Electron affinity among films with (11-20) faces

Task: among 16 films with (11-20) faces, find one with an electron affinity of 2.0 eV, within 0.1 eV. Each candidate is calculated in turn with PBEsol in the unnamed code.

Each candidate has a known band gap from earlier calculations. See the table.

```
candidate,crystal structure,film,band gap (eV)
Y3AlN4(11-20),R-3m,6.7 Å,1.125
CaCu2S2(11-20),P-3m1,15.4 Å,1.198
Si2GeC(11-20),R3m,3.4 Å,0.662
MgCd3Te4(11-20),R3m,9.2 Å,1.665
NaLiCl2(11-20),R-3m,5.6 Å,4.372
AlGaBi2(11-20),P3m1,8.9 Å,0.613
Li2HCl(11-20),R-3m,15.0 Å,3.667
InAgO2(11-20),R-3m,6.6 Å,0.553
CdHgTeS(11-20),R3m,4.4 Å,1.559
AsP(11-20),R3m,9.1 Å,0.151
GaAs(11-20),wurtzite,8.0 Å,1.373
Pb5Te2Se2S(11-20),R3m,8.8 Å,0.982
Ga2AsN(11-20),P3m1,7.2 Å,0.749
NaAlO2(11-20),R-3m,5.7 Å,3.654
Zn2Hg3Te4Se(11-20),R3m,6.6 Å,1.099
InBiO3(11-20),R3c,8.8 Å,1.957
```

For films with (11-20) faces, those with a larger band gap mostly have a smaller electron affinity. This guides the choice.

We begin with NaLiCl2(11-20) and get 1.8 eV. Too low. Next is Li2HCl(11-20), whose band gap is smaller (3.667 eV). The result is 1.8 eV. The result is below the target. We pick a crystal with a smaller band gap. This is NaAlO2(11-20), at 3.654 eV. It gives 2.0 eV. The result meets 2.0 eV. This is the crystal we sought, found after three runs.